Which of 14 crystals that contain indium comes to a band gap of 1.604 eV, within 0.200 eV? Calculations with r2SCAN in GPAW 26.7.0, made one candidate at a time, answer this. The crystal structures were relaxed beforehand with a different method, PBE. The search draws on the known mean atomic mass of each candidate, given in this table.

| candidate | mean atomic mass (u) |
|---|---|
| InAlN2 (P4/mmm) | 42.5 |
| ScAl2InO6 (R3) | 31.0 |
| Al2Ga5InAs8 (Cm) | 69.8 |
| YSc2Al2InN6 (C2) | 36.0 |
| Ga3InSb4 (Pm) | 101.4 |
| AlGaIn2O6 (P-6m2) | 42.2 |
| AlGaIn2Se6 (P-6m2) | 80.0 |
| AlGa2InO6 (P-3m1) | 37.7 |
| Al2GaInN4 (P-42m) | 36.8 |
| Sr2InAgO4 (P4/mmm) | 57.7 |
| In8Sb3As3P2 (P3m1) | 98.2 |
| MgInAg2 (Heusler) | 88.7 |
| Al2Ga3InP6 (Pm) | 47.0 |
| Sr2NbInO6 (Fm-3m) | 47.9 |

In earlier results for crystals that contain indium, those with a higher mean atomic mass mostly had a smaller band gap. I relied on this when choosing the next candidate.

I began with Al2Ga5InAs8, which gave 0.637 eV.

This is too low, so I turned to a crystal with a lower mean atomic mass: Sr2NbInO6, whose mean atomic mass is 47.9 u. It gave 4.093 eV.

From the last two results, a linear estimate pointed to a mean atomic mass of about 63.7 u. Among the remaining candidates, Sr2InAgO4 was closest, with 57.7 u, and its result was 1.534 eV.

This crystal is the one that was sought, and the search ended after three runs.